# Matching a target minimum direct gap within a set of crystals that contain beryllium

Here the search is over 12 crystals that contain beryllium for a minimum direct gap of 2.5 eV, allowing 0.1 eV. The calculations are done one at a time with PBE in Elk. All structures used here come from an earlier relaxation with PBEsol.

As a guide, the mean atomic mass of all candidates is listed here.

\begin{tabular}{lr}
\hline
candidate & mean atomic mass (u) \\
\hline
ZnBeCdTe3 (P3m1) & 94.9 \\
LiBeSb (P6\_3mc) & 45.9 \\
Na2Be3S4 (P-6m2) & 22.4 \\
Be2C (antifluorite) & 10.0 \\
BeTe (zinc blende) & 68.3 \\
BeSe (wurtzite) & 44.0 \\
BeSe (NiAs type) & 44.0 \\
BeTe (wurtzite) & 68.3 \\
BeS2 (Cccm) & 24.4 \\
ZnBeHgTe3 (P3m1) & 109.6 \\
BeS (zinc blende) & 20.5 \\
BeSe (zinc blende) & 44.0 \\
\hline
\end{tabular}

Among crystals that contain beryllium, the earlier results show a trend: a higher mean atomic mass mostly comes with a smaller minimum direct gap. This tells us where to look. First up is BeS2, and its minimum direct gap is 1.1 eV. Too low, so the next choice is Be2C, whose mean atomic mass is lower at 10.0 u. The result is 4.2 eV. Drawing a straight line through the last two points, the target corresponds to a mean atomic mass near 17.9 u. The nearest remaining crystal is BeS (20.5 u), which gives 5.6 eV. Against the trend, BeS ends up further from the target. That means the mean atomic mass does not account for everything. Since the result is too high, I moved to a crystal with a higher mean atomic mass, namely Na2Be3S4 (22.4 u), which gives 2.5 eV. That is within tolerance, so this crystal is the answer to the search.